Among 11 crystals of space group P4/mmm that contain copper, we search for a linear thermal expansion coefficient at 300 K of 17.62 ×10⁻⁶/K, with a tolerance of 0.10 ×10⁻⁶/K. The linear thermal expansion coefficient at 300 K is calculated for one candidate after another, with PBEsol in VASP. Earlier calculations give the bulk modulus for each candidate. They are listed in the table below.

| candidate | bulk modulus (GPa) |
|---|---|
| Y2CuIr | 109.8 |
| Al3Cu2Ir | 159.9 |
| NiCu | 199.9 |
| TaCu2Ir | 226.0 |
| CuRh | 220.3 |
| CuPt | 225.7 |
| AlCoCu2 | 176.4 |
| CuAu | 171.3 |
| Sc2CuRu | 128.0 |
| Al3Cu | 98.3 |
| NiCu2Ag | 164.0 |

The choice was guided by earlier results for crystals of space group P4/mmm that contain copper. In that group, those with a higher bulk modulus mostly have a smaller linear thermal expansion coefficient at 300 K.

For CuRh, the first candidate, we get 10.68 ×10⁻⁶/K. The result is below the target. The next candidate should have a lower bulk modulus. We choose Al3Cu, at 98.3 GPa. It gives 17.63 ×10⁻⁶/K. With 17.63 ×10⁻⁶/K, Al3Cu meets the target. The search took two runs in total.